The question was at which share of Ti replaced by Nb the Grüneisen parameter of TiB2 (P6/mmm) comes to 1.690, within 0.020. I answered it by calculations with PBEsol in VASP 6.6.1. Please keep in mind that the runs are restricted to 0, 33.3, 66.7 and 100 %.

The calculation at 33.3 %, the first of the series, gave 1.355. The result is too low, but a single run cannot indicate the direction. A second run at 100 % gave 1.703. As this is within the tolerance, no further runs were needed. The search took two runs in total.